Which of 16 films that contain cobalt comes to a density of states near the Fermi level of 0.810 states/eV per atom, within 0.030 states/eV per atom, is found by calculating the candidates one after another with PBE in SIESTA. Here is the mean nearest-neighbour distance for each candidate, as found in earlier calculations.

| candidate | crystal structure | film | mean nearest-neighbour distance (Å) |
|---|---|---|---|
| Co3Cu2(111) | – | 10 Å, Cu at the surface | 2.4427 |
| AlCo2Ni(100) | I4/mmm | 7.1 Å | 2.4431 |
| AlCoNi3Pt(100) | – | 13 Å, Al at the surface | 2.5015 |
| CoTe2(110) | Pa-3 | 4.4 Å | 2.4819 |
| HfCoSi(110) | – | 8 Å, Co at the surface | 2.3848 |
| CrCo(110) | – | 9 Å, Cr at the surface | 2.4195 |
| AlGaCo2(110) | – | 8 Å, Ga at the surface | 2.4413 |
| AlCo2Ru(110) | – | 8 Å, Ru at the surface | 2.4512 |
| Hf2Fe3Co5(110) | – | 10 Å, Hf at the surface | 2.4363 |
| AlCo2Ru2(001) | – | 7 Å, Co at the surface | 2.5330 |
| CoNi3PtRu(100) | – | 13 Å, Ru at the surface | 2.5123 |
| CoNi2CuIr(001) | – | 12 Å, Ir at the surface | 2.4541 |
| CoNiPt2Si4(110) | – | 9 Å, Co at the surface | 2.3358 |
| AlCoNi(11-20) | P3m1 | 5.2 Å | 2.3985 |
| AlCo(110) | CsCl type | 6.0 Å | 2.4485 |
| ZrCo2Si2(100) | I4/mmm | 7.4 Å | 2.3552 |

Previous results for films that contain cobalt point to a pattern. Those with a larger mean nearest-neighbour distance tend to have a higher density of states near the Fermi level, and this pattern steers the search. Starting with Hf2Fe3Co5(110), we find a density of states near the Fermi level of 0.584 states/eV per atom. Since the value falls short, the search moves to CoNi2CuIr(001), whose mean nearest-neighbour distance of 2.4541 Å is larger. It gives 1.313 states/eV per atom. A straight line through the last two results puts the target at a mean nearest-neighbour distance of about 2.4418 Å. Of the candidates left, AlGaCo2(110) comes nearest (2.4413 Å), and it gives 0.750 states/eV per atom. Following a straight line through the latest pair of results gives a mean nearest-neighbour distance of about 2.4427 Å. At 2.4427 Å, Co3Cu2(111) is the closest candidate left, and it gives 0.811 states/eV per atom. This is close enough to the target of 0.810 states/eV per atom, so this crystal is the one the search was looking for, found after four runs.